This section searches 11 crystals that contain sodium for a band gap of 1.0 eV, with a tolerance of 0.1 eV. Each candidate is calculated in turn with LDA using Quantum ESPRESSO. All calculations start from structures relaxed beforehand with PBE.

Each candidate's mean atomic mass is known in advance and appears in the following table.

```
candidate    structure  mean atomic mass (u)
BaNaGaIn2P4      P-42m                  64.8
Na4TaSbAs4        I222                  69.4
Na3AsH6O7           R3                  15.4
BaNa2Si4          Ima2                  42.2
Na3VH6O7            R3                  14.0
NaLiGe2           C2/c                  43.8
NaLiSn4O6        P-3m1                  50.1
Na2GaCoO4        P-3m1                  29.8
Na8SeS3          Pm-3m                  29.9
Na4IN            P-6m2                  38.8
NaLiNbPS6           R3                  34.6
```

Among crystals that contain sodium, a higher mean atomic mass mostly goes with a smaller value of band gap, according to earlier results. The search makes use of this.

Starting with Na4IN, the band gap is found to be 0.0 eV. The result lies below the target. The search therefore moves to Na2GaCoO4, whose mean atomic mass is lower at 29.8 u, and obtains 0.9 eV. This crystal fulfils the condition, which concludes the search.